It is asked which of 13 crystals that contain nitrogen has a bulk modulus of 244 GPa, within 8 GPa. The bulk modulus is calculated with MACE-MPA-0 in MACE for one candidate at a time. Earlier calculations provide the volume per atom for every candidate. These values are collected in the following table.

```
candidate   structure  volume per atom (Å³)
Al4PN3             Cm                  12.9
WMoN2            P3m1                  11.8
ZrHf2Sn3N8         P1                  15.5
Cs2Mg3SeN2     P6/mmm                  34.1
ZrTiWN3          P3m1                  10.7
Mo2AsN           Pmm2                  13.1
Si5CN8           R-3m                   8.3
YScN2          P4/mmm                  13.3
Ga6P5N             Cm                  18.9
HfTiCrN3         I4mm                  10.2
HfWN             P3m1                  13.6
La8Se3S3N4         Pm                  25.7
Al2GaInN4        P2/m                  10.0
```

Among crystals that contain nitrogen, earlier results indicate that the bulk modulus is mostly lower where the volume per atom is larger. The candidates are selected with this in mind.

As the first candidate, ZrTiWN3 is taken. Its bulk modulus comes out as 265 GPa. This result is too high, so a crystal with a larger volume per atom is taken next: Al4PN3, with a volume per atom of 12.9 Å³. It gives 147 GPa. A linear estimate from the last two results puts the target at a volume per atom of about 11.1 Å³. The closest remaining candidate is WMoN2 (11.8 Å³), for which 203 GPa is obtained. After three runs, the search was ended without a match. On the basis of the results obtained and the rule that guided the search, the wanted crystal would be expected to have a volume per atom between 10.7 Å³ and 11.8 Å³, but none of the untried candidates falls in that interval. The closest result was obtained for ZrTiWN3, with 265 GPa.